# Searching crystals that contain zinc for a target width of the top valence band

Task: among 13 crystals that contain zinc, find one whose width of the top valence band is 0.47 eV, within 0.07 eV. Candidates are computed one after another. We use PBE in the unnamed code. From earlier calculations we have the following shortest interatomic distances.

```
candidate         structure  shortest distance (Å)
ZnS                wurtzite                  2.357
ZnSe            zinc blende                  2.482
ZnTe            zinc blende                  2.676
ZnF2                 rutile                  2.067
KZnF3      cubic perovskite                  2.064
ZnS                P4_2/mnm                  2.330
ZnO                wurtzite                  1.999
ZnCu2GeS4               I-4                  2.291
ZnS             zinc blende                  2.357
ZnO                   Pm-3n                  2.000
InGaZnO4                R3m                  1.938
ZnSnP2         chalcopyrite                  2.400
ZnSiP2         chalcopyrite                  2.272
```

We limit the rule to crystals that contain zinc. For these, earlier results show that a larger shortest interatomic distance mostly means a larger width of the top valence band. The next candidate is chosen accordingly. The first calculation is for ZnCu2GeS4. It yields 0.86 eV. The value is too high. We choose ZnF2, whose shortest interatomic distance is smaller, at 2.067 Å. It returns 1.09 eV. The value for ZnF2 moved further from the target. The tendency with shortest interatomic distance does not hold here. The search proceeds. To bring the result down, we look for a crystal with a smaller shortest interatomic distance. InGaZnO4, at 1.938 Å, gives 0.45 eV. This crystal fits. The search is complete after three runs.